Task: among 12 crystals with the cubic Laves structure, identify one whose Debye temperature is 417.42 K to within 6.00 K. The Debye temperature is obtained with PBEsol calculations in VASP, one crystal at a time. The candidates and their volumes per atom, as found in earlier calculations, are given in the table.

| candidate | volume per atom (Å³) |
|---|---|
| SrPd2 | 19.630 |
| HfCd2 | 20.177 |
| HfCo2 | 12.867 |
| ScNi2 | 13.176 |
| ZrFe2 | 13.805 |
| V2W | 13.828 |
| TaFe2 | 12.542 |
| HfZn2 | 15.752 |
| LaNi2 | 15.775 |
| YNi2 | 14.709 |
| TaV2 | 14.613 |
| SrPt2 | 19.444 |

Earlier results suggest that, for crystals with the cubic Laves structure, a larger volume per atom usually comes with a lower Debye temperature, so we choose accordingly.

The calculation for LaNi2, taken first, gives 260.42 K. Below target, so the next candidate has a smaller volume per atom. This is TaFe2, at 12.542 Å³, giving 416.63 K. The result agrees with the target of 417.42 K within the tolerance, so this is the crystal sought.